## Biaxial strain in the (001) plane required for a given volume per atom of Si3Sn (P-4m2)

The question is which biaxial strain in the (001) plane brings the volume per atom of Si3Sn (P-4m2) to 22.752 Å³, within 0.090 Å³. It is answered by r2SCAN calculations carried out with VASP. Runs are available at -3, -1.5, 0, +1.5 and +3 % and at no intermediate or further settings.

A first run at 0 % results in 23.379 Å³. It is known that stretching a crystal usually gives it more volume. With the current value too high, this points to -3 % as the next setting. The run gave 22.503 Å³. A linear estimate from the last two results gives about -2.1 %. The closest setting that can be used is -1.5 %, and it gives 22.945 Å³. The search ends without a setting that fits. Between -3 % and -1.5 %, two neighbouring settings, the result passes 22.752 Å³, yet neither is close enough. The best is -1.5 % at 22.945 Å³. Interpolating linearly gives about -2.2 % for the target.